**Reaching a target mean nearest-neighbour distance in AlIn2SbP2 (Imm2) by adjusting the biaxial strain in the (001) plane**

Using MACE-MPA-0 in MACE 0.3.16, we look for the biaxial strain in the (001) plane that brings the mean nearest-neighbour distance of AlIn2SbP2 (Imm2) to 2.5333 Å, with a tolerance of 0.0010 Å. The available settings are limited to -3, -2, -1 and 0 %.

The first run, at 0 %, gives 2.5475 Å.

Our current value is too high, and stretching a crystal usually moves its atoms apart. The search therefore moves to -1 %, which gives 2.5404 Å.

From a straight line through the previous two runs, the estimate is about -2.0 %. The next run is at -2 %, as near to it as we can get, giving 2.5335 Å.

This is close enough to the target, and no further runs are needed.